Among 12 crystals that contain lanthanum, a crystal with a density of states near the Fermi level of 0.275 states/eV per atom ± 0.040 states/eV per atom is sought. Candidates are calculated one after another using the unnamed code at the PBEsol level.

For each candidate, the mean nearest-neighbour distance has been obtained in earlier calculations. These values are listed here.

```
candidate           mean nearest-neighbour distance (Å)
LaAg2 (P6/mmm)                                    2.932
LaGa (Cmcm)                                       2.878
La3Sc (Imm2)                                      3.468
LaAl2N3 (P-3m1)                                   2.168
LaMnAs (P4/nmm)                                   2.613
LaAlGe (P-6m2)                                    2.743
LaAu2B2 (I4/mmm)                                  2.274
La3ZrO (Pm-3m)                                    2.708
La2GaFeO6 (P4/mmm)                                2.064
LiLaIn6 (P4/mmm)                                  3.154
LaZnAl (P-6m2)                                    2.844
LaIr5 (P6/mmm)                                    2.709
```

In earlier results for crystals that contain lanthanum, the mean nearest-neighbour distance and the density of states near the Fermi level mostly rise together: a larger mean nearest-neighbour distance goes with a higher density of states near the Fermi level. This trend is used in selecting the next candidate.

The search begins with LaAu2B2, giving 0.316 states/eV per atom. As the last result is too high, LaAl2N3, with a smaller mean nearest-neighbour distance (2.168 Å), was calculated next and gave 0.251 states/eV per atom. The result lies within the tolerance, and the crystal is taken as the one that was looked for.